## Finding the biaxial strain in the (010) plane that gives Cu5AgPt2 (Cmmm) a chosen volume per atom

Which biaxial strain in the (010) plane gives Cu5AgPt2 (Cmmm) a volume per atom of 13.10 Å³, within 0.01 Å³? To find out, we calculate the volume per atom with PBEsol in VASP 6.6.1 at several settings. We can carry out runs at -1.5, -0.75, 0, +0.75 and +1.5 % and at no other settings.

The search opens with a run at −0.75 %, which gives 12.94 Å³. So far the value is too low. Physics gives a clear hint here: stretching a crystal usually gives it more volume. Following that hint, we move to 0 % and obtain 12.99 Å³. Drawing a straight line through the last two results, we expect the target at roughly +1.65 %. We run at +1.5 %, the closest available setting, and obtain 13.10 Å³. This meets the tolerance, and no further runs are needed.